Setting the minimum direct gap of AlGaCd3SnO8 (Cm) by variation of biaxial strain in the (010) plane

Target for this series: a minimum direct gap of 0.724 eV for AlGaCd3SnO8 (Cm), within 0.020 eV, by adjusting the biaxial strain in the (010) plane. Calculations are done with PBE in SIESTA 5.4.2. Only the settings -2, -1, 0, +1 and +2 % were available for the calculations.

The first run, at +2 %, gave 0.426 eV.
Because the first run was made at the extreme setting and its result was too low, the search can proceed in one direction only. The run at +1 % followed and gave 0.518 eV.
A straight line through the last two runs reaches the target at about -1.2 %. The nearest available setting, -1 %, gave 0.671 eV.
A linear estimate from the last two results places the target near -1.7 %. The run at -2 %, the closest setting available, gave 0.734 eV.
This result falls within the accepted tolerance around the target of 0.724 eV. No further setting was tested.

For reference, all runs are collected in the following table in chronological order.

| strain (%) | minimum direct gap (eV) |
|---|---|
| 2 | 0.426 |
| 1 | 0.518 |
| -1 | 0.671 |
| -2 | 0.734 |